From a set of 9 crystals of space group P6_3/mcm that contain boron, a crystal with a lattice parameter a of 7.781 Å, within 0.040 Å, is to be found by successive PBE calculations with VASP 6.6.1. Known values of the mean atomic mass are given for all candidates in the following table.

| candidate | mean atomic mass (u) |
|---|---|
| V5Si3B | 38.86 |
| Er5Co3B | 113.77 |
| Zr5Ni3B | 71.45 |
| V5Ge3B | 53.71 |
| Mn5Ga3B | 54.96 |
| Mn5In3B | 70.00 |
| V5Hg3B | 96.37 |
| Zr5Co3B | 71.53 |
| Cr5Si3B | 39.45 |

The choice of candidates is guided by earlier results for crystals of space group P6_3/mcm that contain boron, in which those with a higher mean atomic mass mostly show a larger lattice parameter a.

For V5Ge3B, chosen as the starting candidate, the lattice parameter a is found to be 7.351 Å. As the result is too low, Zr5Co3B is calculated next, its mean atomic mass of 71.53 u being higher. It yields 7.781 Å. The target of 7.781 Å is thus met by this crystal, and no further candidates were examined.